Search for ZnCdO2 (P3m1): at what biaxial strain in the (0001) plane is the mean nearest-neighbour distance equal to 1.9934 Å, within 0.0005 Å? Each run is an LDA calculation in CP2K. Runs are available only at -2.25, -1.5, -0.75 and 0 %.

Starting at −1.5 % gives 1.9896 Å.

Current value: too low. It is known that stretching a crystal usually moves its atoms apart. That points to −0.75 %, which gives 1.9933 Å. This is within the tolerance. The search ends.